**On the biaxial strain in the (010) plane required for a given mean nearest-neighbour distance of TiWO5 (Amm2)**

Calculations with PBE, performed in VASP, are used to determine the biaxial strain in the (010) plane at which TiWO5 (Amm2) attains a mean nearest-neighbour distance of 1.9051 Å, to within 0.0010 Å. The set of settings at which calculations were possible is limited to -1.2, 0, +1.2 and +2.4 %.

At 0 %, the initial run yields 1.8963 Å.

The search has so far produced a value that is too low. As stretching a crystal usually moves its atoms apart, the next run is made at +1.2 %, which returns 1.9051 Å. The result is therefore within the tolerance, and the search concludes.